Runs with PET-OMAD-S in UPET were made to find the strain along [100] under uniaxial stress at which MgZn5O6 (P-4m2) had a uniaxial stress of −0.96 GPa, within 0.20 GPa. The workflow allowed runs at -1.5, -0.75, +0.75 and +1.5 % and at no other settings.

A first calculation was made at +0.75 %. The result was 0.83 GPa.

At this point the result was too high. It is known that more stretching needs more tensile stress. The search therefore moved to −0.75 %, which gave −0.88 GPa. With the result within the tolerance around the target of −0.96 GPa, the search was complete after two runs.